The question is which of 8 crystals of space group R3c has a transverse speed of sound of 2.30 km/s, within 0.08 km/s. The transverse speed of sound is calculated for one candidate at a time with PBEsol in GPAW 26.7.0.

The candidates are listed below together with their mean atomic mass, which is known in advance.

\begin{tabular}{lr}
\hline
candidate & mean atomic mass (u) \\
\hline
AlGaS3 & 38.58 \\
ZnSiO3 & 28.29 \\
MgSiO3 & 20.08 \\
AlInS3 & 47.60 \\
CdSnO3 & 55.82 \\
ScAlO3 & 23.99 \\
AlInSe3 & 75.74 \\
AlInO3 & 37.96 \\
\hline
\end{tabular}

For crystals of space group R3c, the transverse speed of sound is mostly lower where the mean atomic mass is higher, according to earlier results. This relation informs the selection.

Beginning with MgSiO3, the calculation yields a transverse speed of sound of 6.16 km/s.

Because the result lies above the target, the choice falls on a crystal with a higher mean atomic mass, namely AlInSe3 (75.74 u). The calculated value is 2.27 km/s.

With this result inside the tolerance, the search identifies this crystal as the one sought.